The aim is to find the pressure at which the lattice parameter a of Pb2SeS (P4/mmm) reaches 4.205 Å, within 0.004 Å. Calculations with r2SCAN in GPAW are used to answer this. Because the runs were restricted to 0, 1, 3 and 4 GPa, intermediate settings are not considered here.

For the first run, at 1 GPa, the value obtained is 4.270 Å. As the result is too high and pressure usually shortens the lattice parameters, the search moves to 4 GPa. That run gives 4.205 Å. Since the target of 4.205 Å is met within the tolerance, the search stops here.